# Finding a target formation energy among crystals that contain copper

Goal: a formation energy of -1.080 eV/atom, within 0.080 eV/atom. Candidates: 13 crystals that contain copper. Method: PBE in Quantum ESPRESSO 7.5, one candidate per run.

Known in advance: the mean atomic mass of each candidate. Here it is:

| candidate | structure | mean atomic mass (u) |
|---|---|---|
| CoCu | Cmmm | 61.24 |
| Co3NiCu | Imm2 | 59.81 |
| YCu | CsCl type | 76.23 |
| Li2CuW2O8 | P-1 | 44.08 |
| CuSnO3 | C2/m | 46.05 |
| Cu2MoSnSe6 | R3 | 81.56 |
| SrCu2B2O6 | I4/mcm | 30.21 |
| Cu6PtRh | P-6m2 | 84.91 |
| LiCuPd | Imma | 58.97 |
| CoCuPt | P3m1 | 105.85 |
| Ti4CoNiCu2 | P4mm | 54.52 |
| Sc2CuAg | Heusler | 65.33 |
| Co5CuAg6 | P3m1 | 83.79 |

Among crystals that contain copper, earlier results link mean atomic mass and formation energy: those with a higher mean atomic mass mostly have a higher formation energy. This helps us pick.

1. For Cu2MoSnSe6, the first candidate, the formation energy is -0.195 eV/atom.
2. Too high. We move to a lower mean atomic mass and pick LiCuPd, whose mean atomic mass is 58.97 u. This gives -0.227 eV/atom.
3. Since the result is too high, we choose a crystal with a lower mean atomic mass. This is Li2CuW2O8, at 44.08 u. Its result is -1.938 eV/atom.
4. A straight line through the last two results puts the target at a mean atomic mass of about 51.55 u. Of the remaining candidates, Ti4CoNiCu2 comes nearest (54.52 u). It gives -0.170 eV/atom.
5. A straight line through the last two results reaches the target at a mean atomic mass near 49.15 u. The closest candidate still left is CuSnO3 (46.05 u), which gives -1.070 eV/atom.

This crystal meets the target of -1.080 eV/atom. The search ends after five runs.